### Crystals of four elements: which one has the wanted minimum direct gap

This search covers 14 crystals of four elements. The goal is a minimum direct gap of 0.630 eV, within 0.040 eV. Each candidate is calculated in turn with HSE03 in the unnamed code. Before these calculations, all structures had been relaxed with rVV10. Each candidate has a known mean atomic mass. These values are listed here.

```json
[
  {"candidate": "Ge2BiSbTe5", "structure": "P3m1", "mean atomic mass (u)": 124},
  {"candidate": "HfSnSe2S2", "structure": "P3m1", "mean atomic mass (u)": 87},
  {"candidate": "GeSnSe2S2", "structure": "P3m1", "mean atomic mass (u)": 69},
  {"candidate": "InGe2SbTe5", "structure": "P3m1", "mean atomic mass (u)": 113},
  {"candidate": "In3GeSbS7", "structure": "P3m1", "mean atomic mass (u)": 64},
  {"candidate": "GeBi3SbS7", "structure": "P3m1", "mean atomic mass (u)": 87},
  {"candidate": "YGe2SbTe5", "structure": "P3m1", "mean atomic mass (u)": 110},
  {"candidate": "Pb4Te2SeS", "structure": "Pm", "mean atomic mass (u)": 149},
  {"candidate": "GaB3As2N2", "structure": "Pmm2", "mean atomic mass (u)": 35},
  {"candidate": "GeBiSbTe4", "structure": "R-3m", "mean atomic mass (u)": 131},
  {"candidate": "ScGe2SbTe5", "structure": "P3m1", "mean atomic mass (u)": 106},
  {"candidate": "Sc3GeSbS7", "structure": "P3m1", "mean atomic mass (u)": 46},
  {"candidate": "GaB3P2N2", "structure": "Pmm2", "mean atomic mass (u)": 24},
  {"candidate": "Sn4Te2SeS", "structure": "Pm", "mean atomic mass (u)": 105}
]
```

Candidates are chosen with one trend in mind. In earlier results for crystals of four elements, those with a higher mean atomic mass mostly show a smaller minimum direct gap. The first candidate is GaB3P2N2. Its minimum direct gap comes out as 1.952 eV. This is too high. So a crystal with a higher mean atomic mass is next: GeBiSbTe4, with 131 u. It gives 0.656 eV. This crystal meets the target. No further candidates were checked.